To find which of 11 crystals that contain palladium reaches a Debye temperature of 386 K within 7 K, the Debye temperature is calculated for one candidate after another with PET-OMat-S in UPET 0.3.1. The volume per atom of each candidate is known from previous calculations:

```
candidate,structure,volume per atom (Å³)
LaPd2Si3,P6/mmm,17.5
Pd3Pt3SiGe2,Pm,15.4
FeCo2Pd,Pmmm,12.3
InAu2Pd,Pmmm,18.0
Fe5Co4Pd,P4/m,12.0
FeNi2Pd,P4/mmm,12.3
CuPd2Sb,P3m1,17.4
Mn3PdIrMo3,Pm,13.6
Pd3PtSi4,Pm,15.2
Ti2PdPtGe4,Pm,17.0
NiPdGe2,Pmn2_1,15.2
```

Trend from earlier results, limited to crystals that contain palladium: larger volume per atom, mostly lower Debye temperature. Candidates are picked accordingly.

Run 1 is Ti2PdPtGe4. Its Debye temperature is 266 K.

The value is below the target, so Mn3PdIrMo3 comes next. Its volume per atom, 13.6 Å³, is smaller, and its result is 387 K.

This is the crystal that was looked for, after two runs.